The question was which of 12 crystals of space group P3m1 had a Young's modulus of 174.54 GPa, within 6.00 GPa. The Young's modulus was calculated with PET-OMAD-S in UPET, one candidate at a time.

Earlier calculations had already given the volume per atom for every candidate. These values are collected below.

```
candidate     volume per atom (Å³)
Ag9Au5                        16.7
TiMoSiGe                      15.2
Mg2Zn2TeS3                    23.0
HfTaVC3                       10.6
MgTiAlInN4                    12.0
Mg2Cd4Te3Se3                  30.6
Al3Cu3Ir2                     14.1
HfV2SiC4                      11.9
InCuAu2Bi                     20.4
In2BSb2P                      25.5
GeSn2Pb                       33.1
In2AsP                        26.8
```

For crystals of space group P3m1, earlier work had found that the Young's modulus tended to be lower when the volume per atom was larger. This served as a guide in choosing candidates.

A first calculation, for Al3Cu3Ir2, gave a Young's modulus of 79.07 GPa. The value lay below the target. The next candidate therefore had a smaller volume per atom: HfTaVC3, with 10.6 Å³, which gave 449.77 GPa. A linear estimate from the last two results placed the target near a volume per atom of 13.2 Å³. The closest remaining candidate was MgTiAlInN4, with 12.0 Å³, which gave 177.50 GPa. This result met the target of 174.54 GPa within the tolerance, so the crystal sought had been identified after three runs.